**Adjusting the longitudinal speed of sound of Ag (fcc) by share of Ag replaced by Cu**

For Ag (fcc), the task is to locate the share of Ag replaced by Cu that gives a longitudinal speed of sound of 5.060 km/s, with a tolerance of 0.050 km/s. The runs are done with PBEsol in the unnamed code. We cannot choose the setting freely, because runs are possible only at 0, 25, 62.5 and 100 %.

At 25 %, the starting point, the result is 4.231 km/s. That is too low, and a single run does not show which way to move, so a second run follows at 0 %. It gives 4.054 km/s.

The direction was wrong, and we switch to 100 %, on the other side. There the value is 5.085 km/s. Since this lies within the tolerance, no further runs are needed. In total the search took three runs.